**Fermi velocity among crystals that contain nickel**

The question here is which of 8 crystals that contain nickel reaches a Fermi velocity of 6.75 ×10⁵ m/s, give or take 0.10 ×10⁵ m/s. We calculated the Fermi velocity one candidate at a time, using TPSS in Quantum ESPRESSO. Before these calculations, the crystal structures had been relaxed with PBE. To guide the search, the table shows the known mean atomic mass of each candidate.

| candidate | structure | mean atomic mass (u) |
|---|---|---|
| NiSi | CsCl type | 43 |
| NiSi | rock salt | 43 |
| NiSi | P6_3/mmc | 43 |
| FeNiPt2 | P4/mmm | 126 |
| Zn2NiPd | P4/mmm | 74 |
| NiPt | P4/mmm | 127 |
| La2CoNi | R3m | 99 |
| NiSi | NiAs type | 43 |

For crystals that contain nickel, a higher mean atomic mass usually goes along with a lower Fermi velocity, based on earlier results. This helped us choose the next candidate.

We started with La2CoNi, which gives 2.14 ×10⁵ m/s.

The value is below the target, so we picked NiSi (CsCl type), which has a lower mean atomic mass (43 u). Its result is 6.75 ×10⁵ m/s.

This meets the target: NiSi (CsCl type) gives 6.75 ×10⁵ m/s, which is close enough to 6.75 ×10⁵ m/s. We needed two runs in total.